Searching films that contain aluminium for a given ionisation energy

The task is to find a crystal with an ionisation energy of 5.503 eV, within 0.080 eV, among 12 films that contain aluminium. Each candidate is calculated separately with PBE+D3(BJ) in CP2K. A separate relaxation with PBEsol supplied the crystal structures. Previous calculations supply the band gap for all candidates. They are listed below.

| candidate | crystal structure | film | band gap (eV) |
|---|---|---|---|
| AlInTe3(0001) | R-3 | 6.5 Å | 0.40 |
| AlGa3In2N6(10-10) | P31m | 9.9 Å | 1.25 |
| AlN(10-10) | wurtzite | 5.4 Å | 2.56 |
| Al3P2N(11-20) | P3m1 | 3.6 Å | 1.78 |
| Al2O3(0001) | R-3c | 6.5 Å | 5.14 |
| AlInO3(100) | C2/m | 6.3 Å | 2.61 |
| AlBiO3(11-20) | R-3 | 7.6 Å | 2.53 |
| GaAlN2(010) | Pmc2_1 | 16.3 Å | 2.40 |
| Al2Ga2SbAs3(11-20) | R3m | 10.2 Å | 0.52 |
| AlGa4P5(100) | I-4m2 | 5.8 Å | 0.39 |
| Al2GaInN4(010) | Cm | 8.1 Å | 1.49 |
| Al2Ga2InSb5(11-20) | R3m | 8.8 Å | 0.67 |

The choice is guided by a trend seen in earlier results for films that contain aluminium. In these, the ionisation energy is mostly higher where the band gap is larger.

Starting with Al2Ga2SbAs3(11-20), we obtain 4.891 eV. This is too low, so a crystal with a larger band gap comes next. It is Al2GaInN4(010), with a band gap of 1.49 eV, and it gives 5.470 eV. This meets the target of 5.503 eV within the tolerance. The crystal sought has been found after two runs.